**Tuning the strain normal to the plane of MnSb2S4 (C2/m) by biaxial strain in the (001) plane**

Calculations with r2SCAN+rVV10, run in VASP, were set up to find the biaxial strain in the (001) plane at which the strain normal to the plane of MnSb2S4 (C2/m) reached 2.19 %, give or take 0.20 %. Only a fixed set of settings was available for the simulations: -1.5, -0.75, +0.75 and +1.5 %.

At +1.5 %, the starting point, the result was −1.78 %. With the current value too low, the search drew on a basic fact: a crystal that is stretched in a plane usually gets thinner across it. Following it, the next run was made at −0.75 % and gave 1.08 %. The last two runs, joined by a straight line, pointed to roughly −1.62 %. At −1.5 %, the closest setting on offer, the result was 2.18 %. The value was within the tolerance of the target, which ended the search after three runs.